In this exercise we look among 12 films with (11-20) faces that contain tellurium for one with an ionisation energy of 5.380 eV, within 0.050 eV. The ionisation energy is calculated for one candidate at a time with r2SCAN in VASP. For every candidate the mean nearest-neighbour distance is known from earlier calculations, and the table below summarises these values.

<table>
<tr><th>candidate</th><th>crystal structure</th><th>film</th><th>mean nearest-neighbour distance (Å)</th></tr>
<tr><td>GaInTe2(11-20)</td><td>R-3m</td><td>4.3 Å</td><td>2.872</td></tr>
<tr><td>Zn3Te2Se(11-20)</td><td>P3m1</td><td>4.3 Å</td><td>2.476</td></tr>
<tr><td>GaHgSbTe(11-20)</td><td>R3m</td><td>11.1 Å</td><td>2.668</td></tr>
<tr><td>SnPbTeSe(11-20)</td><td>R3m</td><td>6.6 Å</td><td>2.798</td></tr>
<tr><td>Zn2HgTe3(11-20)</td><td>P3m1</td><td>4.4 Å</td><td>2.607</td></tr>
<tr><td>Zn4HgTe5(11-20)</td><td>R3m</td><td>6.5 Å</td><td>2.622</td></tr>
<tr><td>Sn3TeSeS(11-20)</td><td>P3m1</td><td>6.4 Å</td><td>2.669</td></tr>
<tr><td>InBiTe2(11-20)</td><td>R-3m</td><td>4.5 Å</td><td>2.979</td></tr>
<tr><td>MgZnCd3Te5(11-20)</td><td>R3m</td><td>4.5 Å</td><td>2.698</td></tr>
<tr><td>Sn2TeSe(11-20)</td><td>R-3m</td><td>8.7 Å</td><td>2.822</td></tr>
<tr><td>Ge3Sn2Te4Se(11-20)</td><td>R3m</td><td>6.4 Å</td><td>2.688</td></tr>
<tr><td>Sn3Te2Se(11-20)</td><td>P-3m1</td><td>8.7 Å</td><td>2.866</td></tr>
</table>

The choice of candidates is guided by earlier results for films with (11-20) faces that contain tellurium, in which a larger mean nearest-neighbour distance mostly comes with a lower ionisation energy.

As a first candidate we take Zn2HgTe3(11-20), which gives 5.511 eV. Because the value is above the target, we look for a larger mean nearest-neighbour distance and take GaHgSbTe(11-20) (2.668 Å). Its result is 4.966 eV. A straight line through the last two results puts the target at a mean nearest-neighbour distance of about 2.622 Å. Of the candidates left, Zn4HgTe5(11-20) is closest, at 2.622 Å. It gives 5.397 eV. This is the crystal we wanted, found after three runs.